Which biaxial strain in the (001) plane brings the density of TeH2O3 (P1) to 4.72 g/cm³, give or take 0.01 g/cm³? The answer comes from PET-MAD-S 1.6+D3(BJ) calculations in UPET 0.3.1. No values are stored for settings other than -3.6, -2.4, -1.2 and 0 %.

A first calculation at 0 % yields 4.54 g/cm³. The value so far is too low. Since stretching a crystal usually lowers its density, the next run uses -2.4 %, which gives 4.69 g/cm³.

Since the direction was right but the step too small, -3.6 % comes next, with 4.76 g/cm³. Although the target of 4.72 g/cm³ lies between the results for -3.6 % and -2.4 %, no available setting reaches it within the tolerance. These two settings are neighbours. The closest result belongs to -2.4 %, at 4.69 g/cm³, and interpolating linearly gives about -2.9 % for the target.